We look for the pressure at which In3Ni2 (P-3m1) has a product of resistivity and mean free path of 13.24 ×10⁻¹⁶ Ω m². A difference of 0.04 ×10⁻¹⁶ Ω m² is allowed. The runs use PBEsol in VASP 6.6.1. The choice is limited to 0, 3, 6 and 9 GPa. A run at a setting in between is not possible.

The first setting is 0 GPa. It gives 14.08 ×10⁻¹⁶ Ω m². The first run used the setting at one end of the range, and its result was too high. Only settings on one side remain. The next run uses 6 GPa and gives 13.50 ×10⁻¹⁶ Ω m². We draw a straight line through the last two results. It meets the target near 8.7 GPa. We run at 9 GPa, the closest setting, and get 13.25 ×10⁻¹⁶ Ω m². That is within the tolerance, so the search stops here.